Locating the share of Si replaced by C that gives Si (P6_3/mmc) a chosen lattice parameter c

For Si (P6_3/mmc), the question is which share of Si replaced by C gives a lattice parameter c of 4.150 Å, to within 0.100 Å. It is answered with PET-OMat-S calculations in UPET. The available settings are limited to 0, 25, 50, 75 and 100 %.

First run: 5.072 Å at 50 %. This lies above the target, and one point gives no direction. A second run at 100 % returns 4.182 Å. That meets the target of 4.150 Å within the tolerance, and the search stops after two runs.